Using PET-OMAD-S in UPET 0.3.1, we looked for the biaxial strain in the (10-10) plane at which the in-plane stress of Ti3Nb2N5 (R-3m) equals −8.34 GPa to within 0.80 GPa. Only the settings -1.6, -0.8, +0.8 and +1.6 % are available for runs, so the search is limited to these.

The first run, at −0.8 %, gives −3.95 GPa. Our current value is too high. Physics points the way here: more stretching needs more tensile stress. Following that, we moved to −1.6 % and obtained −7.82 GPa. The result is within the tolerance, which completes the search after two runs.